The task is to find, among 9 crystals of three elements, a crystal whose band gap is 0.71 eV, within 0.10 eV. Each candidate is calculated in turn with rMS-RPBEl as implemented in VASP. The crystal structures had been relaxed with r2SCAN+rVV10 before these calculations.

The table below lists the known mean atomic mass of every candidate.

```json
[
  {"candidate": "GeSnSe2", "structure": "Pmc2_1", "mean atomic mass (u)": 87.32},
  {"candidate": "TiMoTe4", "structure": "P-6m2", "mean atomic mass (u)": 109.04},
  {"candidate": "Ge2Sb2Te5", "structure": "P-3m1", "mean atomic mass (u)": 114.09},
  {"candidate": "PtMoTe4", "structure": "P-6m2", "mean atomic mass (u)": 133.57},
  {"candidate": "NbMoTe4", "structure": "P-6m2", "mean atomic mass (u)": 116.54},
  {"candidate": "PbHCl2", "structure": "P2_1/c", "mean atomic mass (u)": 69.78},
  {"candidate": "SnHCl2", "structure": "P2_1/c", "mean atomic mass (u)": 47.65},
  {"candidate": "GeSnSe2", "structure": "P2_1/m", "mean atomic mass (u)": 87.32},
  {"candidate": "SiHCl2", "structure": "P2_1/c", "mean atomic mass (u)": 25.00}
]
```

Earlier results for crystals of three elements show a tendency for the band gap to be smaller when the mean atomic mass is higher. This is used to guide the selection.

A first calculation for PtMoTe4 yields 0.00 eV. The result lies below the target. Moving to a lower mean atomic mass, we calculate NbMoTe4 (mean atomic mass 116.54 u) and find 0.00 eV. The value falls short of the target, so we turn to a lower mean atomic mass and calculate TiMoTe4 (109.04 u), which yields 0.00 eV. Since the result is too low, the next candidate should have a lower mean atomic mass. We choose GeSnSe2 (Pmc2_1), with 87.32 u, and obtain 0.76 eV. This value agrees with the target of 0.71 eV within the tolerance, so this crystal is the one looked for.